## Finding a crystal with a target band gap among crystals of space group Cm that contain arsenic

Which of 11 crystals of space group Cm that contain arsenic has a band gap of 0.285 eV, within 0.060 eV? We answer this by calculating the band gap with r2SCAN+D3(BJ) in GPAW 26.7.0, one candidate after the other. The relaxation of the structures was carried out with r2SCAN, before the calculations reported here.

To guide the choice, here is the mean atomic mass of every candidate, known before the search.

| candidate | mean atomic mass (u) |
|---|---|
| AlInAs2 | 72.9 |
| AlGa2In2SbAs4 | 81.8 |
| Al3In2SbAs4 | 73.2 |
| Ga3In2SbAs4 | 86.0 |
| Al3AsP2 | 36.3 |
| AlGaIn2As4 | 78.3 |
| AlIn4As3P2 | 77.3 |
| Ga2In2SbAsP2 | 78.5 |
| Al2InAsP2 | 50.9 |
| In3AsP2 | 80.2 |
| In6AsP5 | 76.6 |

In earlier results for crystals of space group Cm that contain arsenic, the band gap has mostly been smaller where the mean atomic mass is higher, so the mean atomic mass serves as a guide for picking candidates.

The search begins with In6AsP5, whose band gap is 0.820 eV. That is too high, so the next candidate has a higher mean atomic mass: Ga3In2SbAs4, with 86.0 u. It gives 0.323 eV. We have found a match in Ga3In2SbAs4, at 0.323 eV, after two runs.